Tuning the band gap of Ba2Hf3PbO9 (P4/mmm) through the biaxial strain in the (110) plane

For Ba2Hf3PbO9 (P4/mmm), I determine with PBE calculations in VASP 6.6.1 the biaxial strain in the (110) plane at which the band gap comes to 3.47 eV within 0.01 eV. The settings available to me were -1.5, -0.75, 0, +0.75 and +1.5 %, and I have no results in between.

A first calculation at +1.5 % results in 3.22 eV. I began at an extreme of the setting range and obtained a value below the target. That left settings on one side only, and I continued with 0 %, which yielded 3.38 eV. A straight line through the last two runs reaches the target at about -0.84 %. The nearest available setting is -0.75 %, which gives 3.45 eV. The last step went in the right direction but not far enough, so I continue to -1.5 %. This gives 3.47 eV. This matches the target of 3.47 eV within the tolerance, so I stopped the search after four runs.

For completeness, I list every run in the sequence in which it was carried out.

| strain (%) | band gap (eV) |
|---|---|
| 1.5 | 3.22 |
| 0 | 3.38 |
| -0.75 | 3.45 |
| -1.5 | 3.47 |